**Search for the biaxial strain in the (110) plane that gives PdSe2 (Pa-3) the wanted volume per atom**

Calculations with PBEsol (SIESTA) were used to establish which biaxial strain in the (110) plane brings the volume per atom of PdSe2 (Pa-3) to 19.788 Å³, with a tolerance of 0.020 Å³. Only the settings -1.5, -0.75, 0, +0.75 and +1.5 % were accessible in the calculations.

The search begins at 0 %, where the result is 19.903 Å³. Because stretching a crystal usually gives it more volume, a result that is too high points to −1.5 % as the next setting. That run gives 19.651 Å³.

Next, −0.75 % is chosen as the available setting nearest to −0.68 %, where a straight line through the last two results meets the target. It gives 19.778 Å³. Since this is within the tolerance, no further runs are needed, and the search is complete after three runs.